**Progress on finding the strain along [0001] under uniaxial stress that gives ZrTa3AlC5 (R3m) the wanted density**

We have been determining, by calculation with LDA in VASP, which strain along [0001] under uniaxial stress gives ZrTa3AlC5 (R3m) a density of 11.09 g/cm³ to within 0.01 g/cm³. Only the settings -2.25, -1.5, -0.75 and 0 % were available for runs, and no values between them have been computed.

We began at 0 % and obtained 11.00 g/cm³. The value obtained so far was too low, and since stretching a crystal usually lowers its density, the search moved to -0.75 %, which gave 11.04 g/cm³. The last two runs, joined by a straight line, point to about -1.69 %. At -1.5 %, the nearest setting we could use, the calculation gave 11.09 g/cm³. Since this is within the tolerance, the search was complete.